Calculations with PBEsol in GPAW 26.7.0 determine at which biaxial strain in the (010) plane the mean nearest-neighbour distance of Si4Ge3Sn (Pmm2) comes to 2.439 Å within 0.002 Å. The available settings are limited to 0, +1.5, +3 and +4.5 %.

We start at 0 % and obtain 2.428 Å. So far the result is too low. From physics, stretching a crystal usually moves its atoms apart. This points to +1.5 %, and the run gives 2.440 Å. This satisfies the tolerance, and the search concludes. Interpolation between the runs gives about +1.38 % as the setting for exactly 2.439 Å.